On the dependence of the electronic permittivity of SiO2 (P4_12_12) on share of Si replaced by Ge

The aim is to find, by calculation with PBEsol in VASP, the share of Si replaced by Ge for which the electronic permittivity of SiO2 (P4_12_12) equals 2.43 within 0.04. Calculations are available at 0, 25, 50, 75 and 100 % and at no other settings.

Starting at 0 % gives a value of 2.25. Too low a value from the first run, made at the end of the available range, leaves only one direction open. The next run therefore uses 50 % and gives 2.58.

According to a straight line through the two most recent results, the target lies at about 27 %. Since the nearest setting available is 25 %, the next run is made there and gives 2.41. With 2.41 at 25 %, the target of 2.43 is reached within the tolerance. The search took three runs.